Control of the band gap of C (diamond) by the strain along [001] under uniaxial stress

The band gap of C (diamond) should reach 3.8 eV, within 0.1 eV. The strain along [001] under uniaxial stress needed for this is found from vdW-DF-cx calculations in SIESTA. Calculations are available only at the following settings: -3, -2, -1 and 0 %.

The first run, at 0 %, gives 4.2 eV. A value that is too high at an extreme setting leaves one direction open. The search moves to −1 %, which gives 3.9 eV. The result meets the target of 3.8 eV within the tolerance, so no further run is needed. The search took two runs.